To determine the strain along [010] under uniaxial stress at which SrSnO3 (Imma) attains a band gap of 3.49 eV, within 0.01 eV, a series of HSE06 calculations was carried out in VASP. Calculations are available only at 0, +1.2, +2.4 and +3.6 %, so the search is confined to these settings.

The value obtained at +2.4 %, the starting point, is 3.33 eV.

The value is too low, but the direction of the required change is not yet known. A calculation at +3.6 % gives 3.26 eV.

Drawing a straight line through the last two points suggests a setting of about −0.3 %. The calculation at 0 %, the nearest possible value, gives 3.49 eV.

This is close enough to the target of 3.49 eV, and the search ended after three runs.